The aim was to find the pressure at which the density of SrFeNO2 (P4/mmm) came to 5.944 g/cm³, within 0.020 g/cm³. The runs used PBEsol in VASP 6.6.1. Only a fixed set of settings was available for the simulations: 0, 2.5, 5 and 7.5 GPa.

A first calculation at 5 GPa yielded 5.905 g/cm³.
With the current value too low, the search drew on a basic fact: pressure raises the density. Following it, the next run was made at 7.5 GPa and gave 5.988 g/cm³.
The search ended without a match. Between 5 GPa and 7.5 GPa, adjacent in the list of settings, the result passed through 5.944 g/cm³, but neither run was close enough. The nearer result belonged to 5 GPa, at 5.905 g/cm³. Drawing a straight line between the two suggested the target would be reached at roughly 6.2 GPa.